Question: at which biaxial strain in its plane does the band gap of InSe (single layer) reach 1.953 eV, within 0.007 eV? We answer this with r2SCAN calculations in VASP 6.6.1. Runs can be done at 0, +1, +2 and +3 % and nowhere else. Any answer has to come from one of these settings.

Run 1 is at 0 % and gives 2.048 eV. The opening run used one end of the settings. Its value is above what we want. Only the settings on one side can help now. With +2 %, the result is 1.975 eV. A straight line through the last two runs reaches the target at about +2.6 %. The nearest available setting is +3 %, which gives 1.941 eV. +2 % and +3 % are neighbours among the available settings. Their results bracket the target of 1.953 eV. Neither result is close enough. The better of the two is +3 %, which gives 1.941 eV. On a straight line between them, the target would sit at about +2.6 %.